### Finding the biaxial strain in the (100) plane that gives Sc3AlGa2N6 (Cm) a chosen electronic permittivity

The aim is to find the biaxial strain in the (100) plane at which Sc3AlGa2N6 (Cm) has an electronic permittivity of 5.82, within 0.01. The runs were made with r2SCAN in the unnamed plane-wave code. Before these calculations, the structures were relaxed with PBE. Runs are possible at -0.8, 0, +0.8 and +1.6 %, and not at any setting in between.

The first run, at 0 %, gives 5.85. The value is too high, but one run alone does not show the direction. A run at +0.8 % follows and gives 5.87. The last two results, joined by a straight line, reach the target at about −1.20 %. A run at −0.8 %, the nearest setting, gives 5.82. Since this falls within the tolerance, the search is complete after three runs.